To find a crystal with a maximum zone-centre phonon frequency without LO shift of 175.9 cm⁻¹, within 20.0 cm⁻¹, candidates from a set of 11 crystals that contain selenium are calculated one by one. The calculations use PBEsol in GPAW. The search uses the mean atomic mass of each candidate, already known and given in this table.

| candidate | mean atomic mass (u) |
|---|---|
| Sn3Se2S (P-3m1) | 91.02 |
| CaZnSe2 (P3m1) | 65.85 |
| SiH2Se (P4/mmm) | 27.27 |
| Na2Au2TeSe (P4mm) | 107.75 |
| NaAgSe (P4/nmm) | 69.94 |
| MgHg2SeS2 (I-4m2) | 94.76 |
| BaMgSe2 (R-3m) | 79.89 |
| NaLiAg2Se2 (P4mm) | 67.27 |
| ZnCd2SeS2 (I-4m2) | 72.22 |
| Al4SeC2S (I-4) | 30.37 |
| MgZnSe2 (Pmn2_1) | 61.91 |

Among crystals that contain selenium, earlier results suggest that the maximum zone-centre phonon frequency without LO shift mostly falls as the mean atomic mass rises. The search uses this to choose the next candidate. First, Sn3Se2S is calculated. Its maximum zone-centre phonon frequency without LO shift is 199.7 cm⁻¹. The last result is too high, so a crystal with a higher mean atomic mass is next: MgHg2SeS2, whose mean atomic mass is 94.76 u. It gives 341.1 cm⁻¹. Against the rule of thumb, the result moved away from the target with MgHg2SeS2. The mean atomic mass does not account for everything, so the search goes on. To bring the result down, the search picks a crystal with a higher mean atomic mass: Na2Au2TeSe (107.75 u). It gives 169.8 cm⁻¹. This is the crystal that was looked for, found after three runs.